At what thickness of a film with (11-20) faces does the work function of NbMoN2 (P-6m2) reach 3.763 eV, to within 0.006 eV? We answer this with PBE calculations in SIESTA 5.4.2. Before these calculations, the structures were relaxed using PBEsol, which is not the method used for the values here. Calculations are available only at 4.4, 5.9, 7.3 and 8.8 Å, so the answer has to be one of these settings.

The search opens with a run at 8.8 Å, which gives 3.813 eV.
Too high at the outermost setting: the remaining candidates all lie on one side. Moving to 5.9 Å, we obtain 3.703 eV.
Since the target falls between the values at 5.9 Å and 8.8 Å, we try 7.3 Å, which lies in between, and obtain 3.764 eV.
This lies within the tolerance, so 3.763 eV counts as reached after three runs in total.